We look for the biaxial strain in the (0001) plane at which the density of TiMnO3 (R-3) reaches 5.021 g/cm³, within 0.010 g/cm³, using PBEsol in VASP. We can run at -4.5, -3, -1.5 and 0 % only.

We start at −3 % and obtain 4.936 g/cm³.
Next comes −4.5 %, chosen because stretching a crystal usually lowers its density and the value so far is too low. This run gives 5.023 g/cm³.
This lies within the tolerance of the target, so the search ends after two runs.